We are given 12 films that contain nitrogen and wish to find one whose electron affinity lies within 0.070 eV of 3.026 eV. The electron affinity is computed for a single candidate at a time, with HSE06 in the unnamed code. The crystal structures had been relaxed beforehand with r2SCAN.

The following table lists the band gap of the candidates, as found in earlier calculations.

| candidate | crystal structure | film | band gap (eV) |
|---|---|---|---|
| MgGa2SiN4(100) | I-42m | 4.5 Å | 0.30 |
| AlN(110) | zinc blende | 4.6 Å | 2.80 |
| YSc4N5(100) | C2/m | 18.8 Å | 1.15 |
| MgMoN2(11-20) | P6_3/mmc | 7.2 Å | 0.77 |
| CdCN2(10-10) | R-3m | 6.1 Å | 1.61 |
| ScInN2(11-20) | R-3m | 8.2 Å | 0.91 |
| Al3GaP2N2(11-20) | P3m1 | 3.5 Å | 3.58 |
| GaIn5N6(10-10) | P31m | 15.6 Å | 1.18 |
| GaAlN2(11-20) | R3m | 9.4 Å | 3.28 |
| Sc2GaN3(100) | Cmc2_1 | 5.4 Å | 1.89 |
| Sc2InN3(10-10) | P-3m1 | 11.1 Å | 0.84 |
| MgZn2N2(11-20) | P-3m1 | 5.0 Å | 0.74 |

In earlier results for films that contain nitrogen, those with a larger band gap have mostly had a smaller electron affinity, so we choose candidates with this in mind.

1. The first candidate is ScInN2(11-20), whose electron affinity comes out at 3.394 eV.
2. To bring the value down, we move to GaIn5N6(10-10), whose band gap of 1.18 eV is larger. Its result is 4.502 eV.
3. Against expectation, GaIn5N6(10-10) moves us away from the target, so the band gap alone cannot guide the choice. We go on. Since the value is too high, we choose AlN(110), with a larger band gap of 2.80 eV, and obtain 3.035 eV.

AlN(110) meets the target with 3.035 eV, after three runs.